Crystals of space group I4_1/a selected by their minimum direct gap

Among 8 crystals of space group I4_1/a, we search for one whose minimum direct gap equals 5.2 eV to within 0.2 eV. Each candidate is calculated in turn with HSE06@PBE in GPAW 26.7.0. The geometries were taken from an earlier relaxation with LDA.

Each candidate's mean atomic mass, known beforehand, appears in the table below.

| candidate | mean atomic mass (u) |
|---|---|
| CaMoO4 | 33.34 |
| SrAu2O4 | 77.94 |
| WPbO4 | 75.84 |
| SrAu2S4 | 87.11 |
| NaIO4 | 35.65 |
| SrAu2Se4 | 113.92 |
| BaAu2Se4 | 121.02 |
| ZrHfO4 | 55.62 |

Within crystals of space group I4_1/a, earlier results link a higher mean atomic mass to a smaller minimum direct gap in most cases, which offers a guide for the search.

Starting with NaIO4, we obtain a minimum direct gap of 4.0 eV. Being below the target, this result leads us to CaMoO4, which has a lower mean atomic mass of 33.34 u. The calculation returns 5.2 eV. This meets the target: CaMoO4 has a value of 5.2 eV, and the search is complete after two runs.